The question addressed here is the biaxial strain in the (100) plane needed for the mean nearest-neighbour distance of Ga2Rh5As (Pbam) to reach 2.456 Å within 0.001 Å. It is answered by PBEsol calculations run in VASP. Calculations are available only at 0, +0.5, +1 and +1.5 %.

The search starts at +1 %, where the result is 2.466 Å.

It is known that stretching a crystal usually moves its atoms apart. Given a result that is too high, the search continued with 0 %, which gave 2.456 Å. This lies within the tolerance, and the search ends after two runs.